Screening crystals of space group Imma by band gap

The task: find, among 11 crystals of space group Imma, a crystal whose band gap is 0.4 eV, within 0.1 eV. Each candidate gets its own PBE calculation in CP2K. From earlier calculations, each candidate has the following formation energy:

```
candidate,formation energy (eV/atom)
LaYZr2O7,-3.4756
YAlO3,-3.2825
BaZrPb2O7,-1.7951
RuW,0.1022
SrSnSe2,-1.2042
NbMo,-0.1141
Mg2SnO4,-2.1456
BaZrSi2O7,-2.6017
BaZrGe2O7,-2.1601
BaZrSn2O7,-2.1579
TiMo,-0.1322
```

Among crystals of space group Imma, a higher formation energy mostly goes with a smaller band gap, according to earlier results. This guides our next pick.

For BaZrPb2O7, our first candidate, the band gap is 0.6 eV. We need a lower value, so we choose SrSnSe2, with a higher formation energy of -1.2042 eV/atom. Its result is 0.4 eV. The result lies within the tolerance of the target, which makes this the crystal we seek.